The problem is to find the strain along [1-100] under uniaxial stress at which the density of WMoTe2Se2 (P3m1) reaches 8.31 g/cm³, within 0.01 g/cm³. Calculations with rev-vdW-DF2 in VASP are used to answer it. Calculations are available only at the following settings: -0.8, 0, +0.8 and +1.6 %.

A first calculation at 0 % gives a value of 8.38 g/cm³. As the value found so far is too high and stretching a crystal usually lowers its density, the search continues with +0.8 %. The result at this setting is 8.35 g/cm³. A linear estimate from the last two results places the target near +1.87 %. We therefore run at +1.6 %, the nearest setting available, and obtain 8.30 g/cm³. This meets the target: at +1.6 % the value is 8.30 g/cm³, which agrees with 8.31 g/cm³ within the tolerance. In all, three runs were needed.